Question: what biaxial strain in the (001) plane gives TiO2 (P4_2/mnm) a strain normal to the plane of 0.7 %, within 0.1 %? The runs below use PET-MAD-S 1.6 as implemented in UPET. I can run calculations only at the following settings: -1, -0.5, +0.5 and +1 %.

At +1 %, the result is -0.6 %. So far the result is too low. Because a crystal that is stretched in a plane usually gets thinner across it, the next run used +0.5 %. It gives -0.3 %.

Drawing a straight line through the last two results puts the target near -1.17 %. At -1 %, the nearest setting, I obtain 0.7 %. That is within the tolerance, so the search ends here.